Here's the question: at which biaxial strain in the (0001) plane does the band gap of LiNbF6 (R-3) reach 5.50 eV, to within 0.01 eV? We answer it with PBEsol calculations in VASP. The runs available to us cover -3, -2, -1 and 0 %, and nothing in between.

We start at -3 % and get 5.53 eV.
Look at where we started: an end of the range, and the value was already too high. Only one direction is left, so we go to -2 %, which gives 5.50 eV.
Close enough to 5.50 eV, and the search ends after two runs.